# Target mean nearest-neighbour distance of NiAs2 (Pnnm): search over the biaxial strain in the (001) plane

The biaxial strain in the (001) plane is varied until the mean nearest-neighbour distance of NiAs2 (Pnnm) lies within 0.003 Å of 2.356 Å. The mean nearest-neighbour distance is obtained with PET-MAD-S 1.6 in UPET. Only the settings -1.6, -0.8, 0, +0.8 and +1.6 % are available for calculation.

At +1.6 %, the first run yields 2.386 Å. The last result was too high. The relevant physical fact is that stretching a crystal usually moves its atoms apart. Accordingly, +0.8 % was chosen next. This run gave 2.371 Å.

The last two runs, joined by a straight line, point to about 0.00 %. The closest available setting, 0 %, gives 2.357 Å. This is within the tolerance. The search is complete.